Finding the share of Mg replaced by Ca at which Mg3CdI2N2 (Cmm2) reached a chosen mean nearest-neighbour distance

The task was to find the share of Mg replaced by Ca that brought the mean nearest-neighbour distance of Mg3CdI2N2 (Cmm2) to 2.43 Å, within 0.01 Å. Each run was a PBEsol calculation done in SIESTA 5.4.2. We could only run calculations at 0, 33.3, 66.7 and 100 %, so we limited the search to these settings.

We started at 33.3 % and got 2.31 Å.
The value was below the target, but a single run did not show the direction to move in. We tried 66.7 % next and got 2.36 Å.
That step was in the right direction but too short, so we continued to 100 %. It gave 2.43 Å.
That result fell within the tolerance of the target, and we ended the search after three runs.

Here are all of the runs from this walkthrough, listed in the order they were made.

\begin{tabular}{lr}
\hline
share replaced (\%) & mean nearest-neighbour distance (Å) \\
\hline
33.3 & 2.31 \\
66.7 & 2.36 \\
100 & 2.43 \\
\hline
\end{tabular}